For Si2GeSn (R3m), the question is which biaxial strain in the (10-10) plane gives a volume per atom of 23.681 Å³ within 0.090 Å³. It is answered with GFN1-xTB calculations, run in tblite. Runs are possible at -3, -1.5, 0, +1.5 and +3 %, and not at any setting in between.

The search starts at 0 %, with a result of 24.578 Å³. Here the value is too high, and stretching a crystal usually gives it more volume. This points to -1.5 % as the next setting, which yields 24.150 Å³.

A linear estimate from the last two results places the target near -3.1 %, so the next run is at -3 %, the closest setting. It gives 23.735 Å³. The result lies within the tolerance, and the search stops here.